I looked for the pressure at which LuTaO4 (P-4m2) has a density of 10.91 g/cm³, within 0.05 g/cm³. The runs used PET-OMAD-S in UPET. Keep in mind that the settings are limited to 0, 5, 10 and 15 GPa.

The first run, at 0 GPa, gave 10.48 g/cm³. The value is too low. From physics, pressure raises the density. So the next run uses 5 GPa. The result is 10.93 g/cm³. This lies within the tolerance of the target. The search took two runs. Between the runs, an interpolation puts exactly 10.91 g/cm³ near 4.78 GPa.